The question here is which of 9 crystals of space group P4mm has a maximum zone-centre phonon frequency without LO shift of 110.47 cm⁻¹, within 20.00 cm⁻¹, with the maximum zone-centre phonon frequency without LO shift calculated for one candidate at a time at the PBEsol level in VASP 6.6.1. Earlier calculations provide the volume per atom for every candidate, as summarised below.

```
candidate,volume per atom (Å³)
Al3NiIrRu,12.78
Na2Ag2TeSe,22.99
Y2ScInN4,13.19
Y2ScAlN4,12.39
CaIn2Si2,27.14
NaNbO3,12.35
Y2ScGaN4,12.59
InAuSn2,23.28
TiAlCoPt,13.55
```

Earlier results for crystals of space group P4mm show that those with a larger volume per atom mostly have a lower maximum zone-centre phonon frequency without LO shift, and this trend guided the choice of candidates. The first calculation, for Y2ScInN4, returns 605.05 cm⁻¹. Because the last value is too high, InAuSn2 is chosen next for its larger volume per atom of 23.28 Å³, yielding 115.88 cm⁻¹. The crystal thus satisfies the requirement, and the search concluded after two runs.